Identification of a crystal with a given effective electron mass among crystals of three elements

One of 14 crystals of three elements is to be identified whose effective electron mass comes to 0.46 mₑ, within 0.06 mₑ. The candidates are calculated in turn with LDA in Quantum ESPRESSO 7.5. Before these calculations, the structures were relaxed with r2SCAN.

Earlier calculations provide the minimum direct gap for all candidates. These values are collected below.

```
candidate  structure  minimum direct gap (eV)
ScIn3N4         P3m1                    0.548
Hf3SiO8         Immm                    2.686
ScInN2           R3m                    1.284
NaNO2           Imm2                    2.480
HfSiO4         P-3m1                    3.794
CaSO4           Cmcm                    6.520
Na2GeS3       Cmc2_1                    2.316
BaCu2S2       I4/mmm                    0.411
MgCdO2          Pmmn                    1.577
Y2H2C          I-4m2                    1.235
ScInO3          P3m1                    2.139
Ca2OF2          Cmmm                    3.148
Li2GeS3       Cmc2_1                    2.491
ScTaO4         I-4m2                    2.976
```

The selection relies on a trend found earlier for crystals of three elements: a larger minimum direct gap mostly accompanies a larger effective electron mass.

Starting with CaSO4, one obtains 0.53 mₑ. Since the value is too high, the search moves to a smaller minimum direct gap and takes HfSiO4 (3.794 eV), which yields 0.79 mₑ. Contrary to expectation, the calculation for HfSiO4 moves the result away from the target. The minimum direct gap is therefore not decisive by itself. The search is continued. Being above the target, the result points to a crystal with a smaller minimum direct gap. For ScTaO4, with 2.976 eV, the calculation gives 0.48 mₑ. This crystal is therefore the one sought, and the search ends.